### Finding the pressure that gives BN (P6_3/mmc) a desired minimum direct gap

For BN (P6_3/mmc), the pressure is sought at which its minimum direct gap comes to 4.71 eV, within 0.02 eV, by means of HSE06@PBE calculations performed with GPAW. The crystal structures used in these calculations had previously been relaxed with rev-vdW-DF2. Calculations are available only at 0, 1, 2 and 4 GPa, so the answer can be given only in terms of these settings.

A first calculation at 2 GPa gives a value of 4.60 eV. This value is below the target, and to find out which way to proceed a second run is made at 1 GPa, which gives 4.71 eV. No further calculation is required, as this result already lies within the tolerance.